Which of 12 crystals that contain bismuth has a volume per atom of 25.841 Å³, within 0.400 Å³? To answer this, the volume per atom is calculated with PBE+D3(BJ) in VASP 6.6.1 for one candidate after another.

Each candidate's mean atomic mass is already available and is shown in the table below.

<table>
<tr><th>candidate</th><th>mean atomic mass (u)</th></tr>
<tr><td>Cd3Bi2S2Cl8 (C2/m)</td><td>73.5</td></tr>
<tr><td>ScBi2SbTe4Se2 (Pm)</td><td>125.3</td></tr>
<tr><td>Bi2Sb6Te10SeS (Pm)</td><td>126.8</td></tr>
<tr><td>BiSb3Te2Se4 (R3m)</td><td>114.5</td></tr>
<tr><td>NbBiTe2Se2 (P-6m2)</td><td>119.2</td></tr>
<tr><td>BiSb3Te4SeS (Cm)</td><td>119.6</td></tr>
<tr><td>Bi2S2O (P4/nmm)</td><td>99.6</td></tr>
<tr><td>BiSb3Te4Se2 (Pm)</td><td>124.3</td></tr>
<tr><td>Bi2Te2S (R-3m)</td><td>141.0</td></tr>
<tr><td>Bi2S2ICl (Pmn2_1)</td><td>107.4</td></tr>
<tr><td>Ca3BiAsO7 (I4mm)</td><td>43.0</td></tr>
<tr><td>BiCl4 (Cmmm)</td><td>70.2</td></tr>
</table>

Since earlier results for crystals that contain bismuth mostly pair a higher mean atomic mass with a larger volume per atom, the mean atomic mass of each candidate serves as a guide to its volume per atom.

First, Bi2Te2S is calculated, giving 30.612 Å³. This is too high, so the next candidate has a lower mean atomic mass: BiSb3Te2Se4, whose mean atomic mass is 114.5 u. It gives 28.368 Å³. A straight line through the last two results puts the target at a mean atomic mass of about 84.7 u. Of the candidates left, Cd3Bi2S2Cl8 comes nearest, at 73.5 u, and it gives 26.105 Å³. The result lies within the tolerance, which makes this the crystal the search set out to find.